## Searching crystals that contain scandium for a given formation energy

Using PBEsol in ABINIT 10.8.3, we calculate the formation energy of 12 crystals that contain scandium one after the other until one reaches −1.2639 eV/atom within 0.0900 eV/atom. Previous calculations provide the mean nearest-neighbour distance of all candidates, and the following table summarizes them.

```
candidate            mean nearest-neighbour distance (Å)
YScN2 (P3m1)                                      2.1736
ScB2 (P6/mmm)                                     2.0402
Sc6In2O (Fm-3m)                                   2.4002
ScGaN2 (P2/m)                                     2.1377
ScAl3Ga2N6 (Cm)                                   1.9148
Sc2GeTe4 (Cccm)                                   2.8832
ScHf5 (P-62m)                                     3.0915
Ca2ScNbO6 (P4/mmm)                                2.0969
Sc2GaInN4 (C2/m)                                  2.1920
ScPO4 (I4_1/amd)                                  1.6426
Cs2ScAgCl6 (P4/mmm)                               2.6885
ScNbSiGeO8 (I-4m2)                                1.7482
```

Among crystals that contain scandium, a larger mean nearest-neighbour distance mostly goes with a higher formation energy, as earlier results show. The search uses this relation to choose its candidates. We take ScGaN2 first and obtain a formation energy of −1.1107 eV/atom. Too high a value calls for a smaller mean nearest-neighbour distance. With 2.0402 Å, ScB2 fits, and its calculation yields −0.8994 eV/atom. The rule of thumb fails for ScB2, whose result lies further from the target. The mean nearest-neighbour distance therefore does not determine everything, and we carry on. Since the result exceeds the target, the next candidate has a smaller mean nearest-neighbour distance. We take ScAl3Ga2N6 (1.9148 Å) and find −1.2432 eV/atom. Here the result agrees with the target of −1.2639 eV/atom, which identifies this crystal as the one sought.